Question: which of these 11 crystals of space group Immm reaches a static permittivity of 6.3, within 0.7? We answer it with PBEsol in the unnamed code, one candidate per run. The table below shows the band gap for each candidate. These values come from earlier calculations.

```
candidate    band gap (eV)
Hf3SiO8                2.7
SrMg2O3                3.3
BaSr3O8                2.6
NaC                    3.4
Hf2SiSnO8              2.0
Li4AgBr2Cl3            2.8
Hf3SnO8                2.7
MgZn3F8                4.0
Ba3SrO8                2.2
Mg3ZnF8                5.4
NaLi5CdBr8             3.2
```

This rule holds for crystals of space group Immm in earlier results: if the band gap is larger, the static permittivity is mostly lower. It guides the search.

First we calculate Ba3SrO8. Its static permittivity is 18.9. The result is too high. Next comes a crystal with a larger band gap. We take NaC (3.4 eV) and get 5.8. So this crystal is the one we wanted. We stop.